## Screening crystals of space group Fmm2 for a target transverse speed of sound

The question was which of 14 crystals of space group Fmm2 had a transverse speed of sound of 1.708 km/s, within 0.100 km/s. The transverse speed of sound was calculated for one candidate at a time with MACE-MPA-0 in MACE 0.3.16.

The following table lists the volume per atom of every candidate, as obtained in earlier calculations.

```
candidate     volume per atom (Å³)
Al2B2SbP3                     17.5
SiSnS4                        29.8
CdCu2SnSe2S2                  23.5
SiSnSe4                       33.9
Fe3NiB2                        9.0
MnFePt                        13.8
In2Ag2Te3Se                   33.5
Pd7RhMo                       15.2
Ta2V2CN3                      10.1
Hf3Nb5N8                      11.1
Ga2Ag2TeSe3                   27.1
WMo3N4                         9.9
Cu2HgSnSe2S2                  23.7
MnFe2CoB2                      8.8
```

The choice of candidates followed earlier results for crystals of space group Fmm2, in which a larger volume per atom mostly came with a lower transverse speed of sound. The first candidate was Ga2Ag2TeSe3, whose transverse speed of sound came out as 1.565 km/s. The value lay below the target, so CdCu2SnSe2S2, with a smaller volume per atom (23.5 Å³), followed. It gave 1.919 km/s. The straight line through the last two points reached the target at a volume per atom near 25.6 Å³. The next candidate was therefore Cu2HgSnSe2S2, whose volume per atom is 23.7 Å³. It gave 1.750 km/s. As this crystal met the target of 1.708 km/s, it was taken as the result of the search.